Which of 11 crystals that contain gallium has a band gap of 0.43 eV, within 0.04 eV? The band gap is calculated for one candidate at a time with r2SCAN in VASP. The calculations start from structures that had already been relaxed with PBEsol.

The candidates and their known mean atomic mass are as follows:

```json
[
  {"candidate": "Ga2In2SbP3", "structure": "Cmm2", "mean atomic mass (u)": 72.97},
  {"candidate": "AlGa3In2N6", "structure": "Cm", "mean atomic mass (u)": 45.82},
  {"candidate": "Sc2AlGaN4", "structure": "P4/mmm", "mean atomic mass (u)": 30.33},
  {"candidate": "Mn2GaNi4Pb", "structure": "R-3m", "mean atomic mass (u)": 77.70},
  {"candidate": "GaBiO3", "structure": "R3c", "mean atomic mass (u)": 65.34},
  {"candidate": "GaIn3Cu4O8", "structure": "P2/m", "mean atomic mass (u)": 49.77},
  {"candidate": "GaB3SbAs3", "structure": "Ima2", "mean atomic mass (u)": 56.08},
  {"candidate": "GaIn3As2P2", "structure": "P3m1", "mean atomic mass (u)": 78.25},
  {"candidate": "AlGaInBiSb4", "structure": "I-4", "mean atomic mass (u)": 113.44},
  {"candidate": "GaCu6Pb", "structure": "Pmm2", "mean atomic mass (u)": 82.27},
  {"candidate": "Al2Ga2In3As7", "structure": "R3m", "mean atomic mass (u)": 75.88}
]
```

In earlier results for crystals that contain gallium, mean atomic mass and band gap have mostly moved in opposite directions, a higher mean atomic mass going with a smaller band gap. This helps decide which candidate to try. First, Sc2AlGaN4 is calculated. Its band gap is 0.85 eV. Too high, so AlGa3In2N6 is tried next, with a higher mean atomic mass of 45.82 u. Its result is 1.01 eV. The result for AlGa3In2N6 moved away from the target, against the rule of thumb, so the mean atomic mass is not all that counts. The search continues. To bring the value down, a crystal with a higher mean atomic mass is chosen: GaB3SbAs3, at 56.08 u. It gives 0.46 eV. This is the crystal the search was looking for, found after three runs.